This memo records a search for the pressure at which CaSe (rock salt) reaches a band gap of 1.59 eV, give or take 0.01 eV. All runs use PBEsol in ABINIT 10.8.3. The settings open to me are 0, 1.5, 3 and 6 GPa. Nothing in between can be run.

The first run, at 3 GPa, gives 1.73 eV.

The value is above the target. With only one point I cannot tell which way to move, so I ran a second calculation at 1.5 GPa, which gives 1.81 eV.

A straight line through the last two runs reaches the target at about 5.6 GPa. The nearest available setting is 6 GPa, which gives 1.60 eV.

The result is within tolerance of the target, so no further runs are needed. Total: three runs.